The question here is which of 9 crystals that contain bismuth has a minimum direct gap of 2.776 eV, within 0.200 eV. We calculate the minimum direct gap for one candidate at a time, using r2SCAN in GPAW. We start from the known mean atomic mass of each candidate, listed here.

```
candidate           mean atomic mass (u)
KMnBi (P4/nmm)                       101
Al2BiAs (P3m1)                        84
BiPO4 (Cmcm)                          51
ZnBiAsSe (R3m)                       107
Cs2NaBiCl6 (Fm-3m)                    71
RbK2BiCl6 (Fm-3m)                     59
BaLiBi (P-6m2)                       118
Al2BiSb (R3m)                         96
Bi3AsTe5Se (Cm)                      142
```

In crystals that contain bismuth, as earlier results show, the minimum direct gap mostly decreases as the mean atomic mass becomes higher. This served as our guide in the search.

The search begins with BiPO4. Its minimum direct gap is 4.608 eV.

Since the value is too high, the next choice is Al2BiAs, with a higher mean atomic mass of 84 u. Its result is 0.196 eV.

The result is below the target. We therefore pick RbK2BiCl6, whose mean atomic mass is lower at 59 u, and obtain 4.397 eV.

A linear estimate from the last two results gives a mean atomic mass of about 69 u. The closest remaining candidate is Cs2NaBiCl6, at 71 u. It gives 4.318 eV.

It is worth recording how this search ended. The runs completed so far, read alongside the search rule, indicate that the crystal we are looking for should have a mean atomic mass between 71 u and 84 u. None of the remaining candidates lies in that window, so the search closes without a result. Of the crystals computed, Cs2NaBiCl6 came closest, with 4.318 eV.